Search over biaxial strain in the (001) plane for a chosen maximum atomic spin moment of MnZn3 (P4/mmm)

At which biaxial strain in the (001) plane does the maximum atomic spin moment of MnZn3 (P4/mmm) reach 2.62 μB, within 0.01 μB? I answer this with LDA calculations in VASP. The crystal structures used here had been relaxed beforehand with PBE. Runs are possible at -0.8, 0, +0.8 and +1.6 %, and at no settings outside this list.

The run at +1.6 % comes first and gives 2.67 μB.

Because the first run, at the end of the range, gave a value that was too high, I could only move in one direction. I chose +0.8 % and obtained 2.62 μB. The value is within the tolerance, which completes the search in two runs.